The minimum direct gap of crystals of four elements: a search for a given value

Which of 12 crystals of four elements has a minimum direct gap of 1.86 eV, within 0.06 eV, is examined here with HSE06 in VASP 6.6.1, the minimum direct gap being calculated for one candidate at a time. The geometries used here had been obtained beforehand by relaxation with rev-vdW-DF2.

Known values of the mean atomic mass for the candidates are collected in the following table.

| candidate | mean atomic mass (u) |
|---|---|
| YGe2SbSe5 (P3m1) | 83.42 |
| VSn2SbO6 (Amm2) | 50.61 |
| GeSb2Te3Se (Pm) | 111.13 |
| SrSnCO (P3m1) | 58.59 |
| PbAs2Se5C (P3m1) | 84.88 |
| CdGe2SnO4 (I4mm) | 55.05 |
| Pt2Sn2SeS7 (P3m1) | 77.58 |
| CuBiNCl (R3m) | 80.50 |
| W4Te2Se3S3 (P3m1) | 110.30 |
| WMoSe2S2 (P3m1) | 83.64 |
| SnBiSbSe4 (R3m) | 109.33 |
| W3MoTe2Se6 (P-6m2) | 114.71 |

Among crystals of four elements, a higher mean atomic mass has been found in earlier results to go mostly with a smaller minimum direct gap, and the selection was guided accordingly.

1. For YGe2SbSe5, the first crystal calculated, the minimum direct gap comes out as 1.05 eV.
2. This result is too low, so a crystal with a lower mean atomic mass is taken next: VSn2SbO6, with a mean atomic mass of 50.61 u. It gives 1.91 eV.

This crystal meets the target within the tolerance and is thus the one being looked for.